We want the share of In replaced by B that brings the Young's modulus of InP (zinc blende) to 110 GPa. A deviation of up to 8 GPa is accepted. The runs use PBEsol, in VASP. We can only run the calculations at 0, 25, 50, 75 and 100 %.

Run one, at 0 %, returns 84 GPa.

Starting at an extreme setting gave a value that was too low. Only one direction is now open. The next run uses 25 % and returns 105 GPa.

This meets the target of 110 GPa. We stop here.